For LiPd (WC type), the biaxial strain in the (10-10) plane is sought that gives a density of 6.894 g/cm³, with a tolerance of 0.030 g/cm³. All runs use PBEsol in VASP. The available settings are limited to -1.5, 0, +1.5 and +3 %, and each run uses one of these.

First setting: 0 %. Result: 6.982 g/cm³.

The current result is too high. It is known that stretching a crystal usually lowers its density, so the search moves to +1.5 %, where the value is 6.845 g/cm³. No setting meets the tolerance. The target of 6.894 g/cm³ lies between the results for the neighbouring settings 0 % and +1.5 %, but neither result is close enough. The nearer is +1.5 %, with 6.845 g/cm³. A straight line between the two results reaches the target at about +1.0 %.